## Adjustment of strain along [100] under uniaxial stress to obtain a given transverse strain in LaLu2YO6 (Pm)

Calculations with PBEsol in VASP are used to identify the strain along [100] under uniaxial stress that brings the transverse strain of LaLu2YO6 (Pm) to 0.28 %, within 0.05 %. Calculations can be performed only at the following settings: -2, -1, +1 and +2 %.

The starting point is +1 %, which gives −0.25 %.

The result so far is too low. The relation that a crystal that is stretched in one direction usually shrinks across it determines the side on which the search continues, and the calculation at −2 % yields 0.54 %.

A straight line through the last two runs reaches the target at about −1.0 %. The nearest available setting is −1 %, which gives 0.27 %.

The value falls within the accepted tolerance, which brings the search to an end after three runs.